We searched 10 crystals that contain magnesium for one with a bulk modulus of 32.13 GPa, to within 5.00 GPa. Candidates were calculated one after the other with rev-vdW-DF2 in VASP.

The following table lists the mean nearest-neighbour distance of each candidate, taken from earlier calculations.

```
candidate,structure,mean nearest-neighbour distance (Å)
MgZn3I8,P-3m1,2.866
MgI2,CdI2 type,2.929
MgH2O2,P-3m1,1.199
MgO,rock salt,2.111
MgC2,rutile,1.553
MgCdO2,P4/nmm,2.126
Sr2MgS3,P-3m1,2.838
MgZnCl4,P-4m2,2.325
Mg3H4O5,P-3m1,1.347
Mg2CdSnO4,Pm,2.100
```

In earlier results for crystals that contain magnesium, the mean nearest-neighbour distance and the bulk modulus mostly move in opposite directions, so that a larger mean nearest-neighbour distance goes with a lower bulk modulus. We use this to pick candidates.

The search begins with MgO. Its bulk modulus is 159.12 GPa.

Since the result is too high, we moved to a larger mean nearest-neighbour distance and calculated MgI2 (2.929 Å), obtaining 17.88 GPa.

A linear estimate from the last two results places the target near a mean nearest-neighbour distance of 2.846 Å. The closest remaining candidate is Sr2MgS3, at 2.838 Å, which gives 58.39 GPa.

This is too high, so the next candidate should have a larger mean nearest-neighbour distance. We chose MgZn3I8, with a mean nearest-neighbour distance of 2.866 Å, which gives 19.95 GPa.

We ended the search at this point. Both the values obtained so far and the rule used to pick candidates indicate that the wanted crystal should have a mean nearest-neighbour distance between 2.838 Å and 2.866 Å. No candidate left untried lies in this window. The nearest value came from MgZn3I8 (19.95 GPa).